Task: find the biaxial strain in the (0001) plane at which Al2SeS (P-6m2) has a band gap of 1.097 eV, give or take 0.010 eV. Each run uses PBEsol in ABINIT. The geometries come from an earlier relaxation with PBE+D3(BJ). The available settings are -1.6, -0.8, 0, +0.8 and +1.6 %. No others can be run.

Run one, at -0.8 %, returns 1.211 eV.

The value is above the target. To find out which way to move, we add a run at +0.8 %. This gives 1.103 eV.

The result falls within the tolerance. No further runs are needed.